Screening crystals of four elements for a chosen maximum atomic spin moment

This search covers 10 crystals of four elements. The target is a maximum atomic spin moment of 4.097 μB, within 0.100 μB, and each candidate gets its own LDA run in CP2K. The relaxed structures come from PBE. Earlier calculations provide the following values of density of states near the Fermi level for the candidates.

```
candidate          DOS within 0.2 eV of the Fermi level (states/eV per atom)
Na2MnSnTe4 (Cm)                                                          0.4
FeSnBi2O6 (Cm)                                                           0.4
Co2SeI2O (P4mm)                                                          0.9
RbAlCuN2 (P-4m2)                                                         0.4
La2MnFeO6 (Fm-3m)                                                        0.2
Mn3Ni3GeP2 (P-6)                                                         0.6
TiMnBiAs (P3m1)                                                          0.7
TiAlNiCu (P4mm)                                                          0.9
Mn3Ni3BiP2 (P-6)                                                         0.8
Mn3Ni3SbP2 (P-6)                                                         0.8
```

We use a trend from earlier results for crystals of four elements: where the density of states near the Fermi level is higher, the maximum atomic spin moment is mostly smaller. For Mn3Ni3GeP2, the first candidate, the maximum atomic spin moment is 2.926 μB. Too low. Next is Na2MnSnTe4, whose density of states near the Fermi level is lower, at 0.4 states/eV per atom. The result is 4.135 μB. This crystal is the one we were looking for.